At what biaxial strain in the (0001) plane is the volume per atom of WMo6 (R-3) equal to 15.27 Å³, within 0.02 Å³? We answer with PBEsol runs in VASP 6.6.1. We may compute the crystal at -3, -2, -1 and 0 % and at no other setting.

Run 1, at 0 %, gives 15.41 Å³. The value is too high. We know that stretching a crystal usually gives it more volume, so -2 % is the setting to try, and it yields 15.12 Å³. The last two runs, joined by a straight line, meet the target at about -1.0 %. At -1 %, the nearest setting, the result is 15.26 Å³. The result meets the target 15.27 Å³ within the tolerance, so no further run is needed.